We search 9 crystals of space group Pnma for one with a mean nearest-neighbour distance of 2.62 Å within 0.03 Å, calculating the mean nearest-neighbour distance with PET-OMat-S in UPET for one candidate at a time. We list the known mean atomic mass of all candidates below.

```
candidate,mean atomic mass (u)
BaI2,130.38
MnCoB,41.56
Cr3C,42.00
PbCl2,92.70
Sc2Se3,65.37
GaPO4,27.45
YP2,50.28
PtWSi,135.67
Bi2S3,102.83
```

In earlier results for crystals of space group Pnma, the mean nearest-neighbour distance is mostly larger where the mean atomic mass is higher. This guides which candidate we examine next.

A first calculation for Cr3C gives 2.05 Å. Since the result is too low, the next candidate has a higher mean atomic mass. For Sc2Se3 (65.37 u), we obtain 2.76 Å. The straight line through the last two results meets the target at a mean atomic mass of about 60.76 u, so YP2, with 50.28 u, comes next. It gives 2.62 Å. This crystal is the one sought, and the search ends.